# The electron affinity across films with (11-20) faces and how to hit a target

We search 11 films with (11-20) faces for an electron affinity of 4.08 eV, within 0.07 eV, calculating one candidate after another with PBEsol as implemented in Quantum ESPRESSO 7.5. From earlier calculations, we have the following values of band gap for the candidates.

| candidate | crystal structure | film | band gap (eV) |
|---|---|---|---|
| AlGa2P2N(11-20) | P3m1 | 7.3 Å | 1.36 |
| ScAl3N4(11-20) | P3m1 | 4.8 Å | 1.94 |
| MgZnTe2(11-20) | R3m | 4.4 Å | 2.62 |
| ZnSe(11-20) | wurtzite | 7.9 Å | 2.16 |
| Al2In3Sb4As(11-20) | R3m | 8.9 Å | 0.78 |
| ZnTe(11-20) | wurtzite | 12.8 Å | 1.84 |
| B10Sb2P3N5(11-20) | – | 7 Å, Sb at the surface | 0.36 |
| SnPb4Se3S2(11-20) | R-3m | 4.2 Å | 1.38 |
| SnPb4TeS4(11-20) | R3m | 4.2 Å | 1.40 |
| BeO(11-20) | wurtzite | 4.0 Å | 5.28 |
| Li2IBr(11-20) | – | 8 Å, I at the surface | 4.54 |

For films with (11-20) faces, a larger band gap has mostly gone along with a smaller electron affinity in earlier results. That trend guides which candidate to try.

Starting with ZnTe(11-20), the calculation gives 3.37 eV. The value falls short, so we move to Al2In3Sb4As(11-20), with a smaller band gap of 0.78 eV, and obtain 4.02 eV. So this crystal is the one sought, found in two runs.